The aim is a surface energy of 0.691 J/m² (tolerance 0.007 J/m²) for MgBe2As2 (P-3m1), to be reached by varying the thickness of a film with (11-20) faces. Calculations use PET-OMAD-S in UPET. No setting other than 3.8, 7.5, 11.3 and 15.1 Å can be sampled.

We start at 11.3 Å and obtain 0.825 J/m². Too high, but a single point leaves the direction open, so a second run follows at 3.8 Å. It yields 0.687 J/m². The result is close enough to the target of 0.691 J/m², so no further runs are needed.